Finding the strain along [001] under uniaxial stress that gives ScInN2 (Pmn2_1) its wanted minimum direct gap

At which strain along [001] under uniaxial stress does the minimum direct gap of ScInN2 (Pmn2_1) reach 1.56 eV, within 0.01 eV? Calculations with PBEsol in VASP answer this. The available runs use 0, +0.8, +1.6 and +2.4 %, and nothing lies in between.

A first run at +1.6 % returns 1.53 eV. This is too low, and a single run does not show which way to go. A second run at 0 % gives 1.59 eV. A linear estimate from the last two runs puts the target near +0.80 %. We run the nearest available setting, +0.8 %, and obtain 1.56 eV. This meets the target of 1.56 eV within the tolerance, after three runs in total.